Setting the density of Si3Ge2Sn3C4 (Cm) by biaxial strain in the (001) plane

Target: a density of 5.38 g/cm³, within 0.01 g/cm³, for Si3Ge2Sn3C4 (Cm). Setting varied: biaxial strain in the (001) plane. Method: r2SCAN in VASP 6.6.1. Calculations are available only at -1.6, -0.8, 0, +0.8 and +1.6 %.

A first calculation at 0 % returns 5.31 g/cm³.

The current value is too low, and stretching a crystal usually lowers its density. This points to -0.8 % as the next setting. It gives 5.38 g/cm³. The result lies close enough to 5.38 g/cm³, within the tolerance, and the search is complete.